Here there are 9 crystals that contain mercury, and the goal is the one whose transverse speed of sound comes to 1.478 km/s, within 0.010 km/s. Each candidate is calculated separately with PBEsol, using GPAW 26.7.0.

From earlier calculations we already know the mean nearest-neighbour distance of each candidate, which is listed here:

| candidate | structure | mean nearest-neighbour distance (Å) |
|---|---|---|
| Cd2HgTe2Se | I-4m2 | 2.73 |
| ZnHgS2 | R3m | 2.38 |
| AlCdAgHgTe4 | I-4 | 2.69 |
| Rb4HgP2 | R-3m | 2.97 |
| Cd2HgSe3 | P3m1 | 2.64 |
| Cd3HgS4 | P-43m | 2.52 |
| Zn2HgTe3 | P3m1 | 2.65 |
| ZnCdHg2Te4 | I-42m | 2.70 |
| LiHgAs | half-Heusler | 2.72 |

For crystals that contain mercury, earlier results show that the mean nearest-neighbour distance and the transverse speed of sound mostly move in opposite directions, with a larger mean nearest-neighbour distance going along with a lower transverse speed of sound, and that guides the search.

We start with Rb4HgP2, and its transverse speed of sound comes out as 1.440 km/s. Since that is too low, Cd2HgTe2Se, with a smaller mean nearest-neighbour distance of 2.73 Å, is next. Result: 1.485 km/s. With 1.485 km/s, Cd2HgTe2Se meets the target of 1.478 km/s. The search took two runs.